# ZnCd2SnO4 (Pm): finding the biaxial strain in the (001) plane that gives a wanted mean nearest-neighbour distance

We looked for the biaxial strain in the (001) plane at which the mean nearest-neighbour distance of ZnCd2SnO4 (Pm) comes to 2.077 Å, allowing a tolerance of 0.001 Å. Each run used MACE-MPA-0+D3(BJ) in MACE. Calculations are available only at the following settings: -2.4, -1.2, 0, +1.2 and +2.4 %.

A first calculation at 0 % yields 2.070 Å. The value so far is too low. Since stretching a crystal usually moves its atoms apart, the next setting to try is +2.4 %, which gives 2.085 Å. A straight line through the last two runs reaches the target at about +1.1 %. The nearest available setting is +1.2 %, which gives 2.077 Å. That meets the target within the tolerance, which ends the search after three runs.